## Search over pressure for a given density of Y (hcp)

The aim is to find the pressure at which the density of Y (hcp) reaches 4.85 g/cm³, within 0.02 g/cm³. This is determined from PW91 calculations in SIESTA 5.4.2. Only the following settings can be computed: 0, 1.5, 3 and 4.5 GPa.

A first run at 4.5 GPa yields 4.98 g/cm³. The value so far is too high. Since pressure raises the density, the next setting is 3 GPa, which gives 4.84 g/cm³. The value falls inside the tolerance, which ends the search.